Goal: an extinction coefficient at 589 nm of 2.368 ± 0.010 for FeSi (P2_13), by varying the biaxial strain in the (110) plane. Calculations: mBJ, VASP. All structures had been relaxed with HSE06 first. The search is restricted to the settings -4.5, -3, -1.5 and 0 %.

First, at 0 %, the result is 2.436.
With the extreme setting the value is too high, which leaves settings on one side only. -3 % comes next and gives 2.260.
Drawing a straight line through the last two results gives roughly -1.2 %. The closest setting, -1.5 %, yields 2.365.
This meets the target: -1.5 % gives 2.365, after three runs.